For WSnO5 (Pm), the pressure is sought that gives a change in volume per atom of −7.8 %, with a tolerance of 0.8 %. All runs use PET-OMat-S in UPET 0.3.1. Calculations can be carried out at the following settings only: 5, 10, 15 and 20 GPa.

First setting: 15 GPa. Result: −12.3 %. Below target, direction unknown. Second run at 5 GPa: −5.3 %. Estimate (straight line through the last two runs): about 8.6 GPa. Next run at 10 GPa, nearest available. Result: −9.5 %. At this point the search stops without success. The results for the adjacent settings 5 GPa and 10 GPa lie on either side of the target of −7.8 %, but neither is within the tolerance. Setting 10 GPa is the closer, with −9.5 %. Drawing a straight line between the two results gives about 8.0 GPa for the target.